The task is to determine at which strain along [100] under uniaxial stress the maximum zone-centre phonon frequency without LO shift of Si5Ge3 (Cm) comes to 514.51 cm⁻¹ within 0.50 cm⁻¹. Each run is a Tersoff calculation in LAMMPS. Only the settings -1.5, -0.75, 0, +0.75 and +1.5 % are open to calculation, so the search proceeds over this list alone.

The first run, at 0 %, gives 512.25 cm⁻¹. Because the value is too low and one point fixes no direction, we take a second point at -0.75 %, where we find 514.80 cm⁻¹. This falls within the tolerance, and with it the search ends after two runs in all.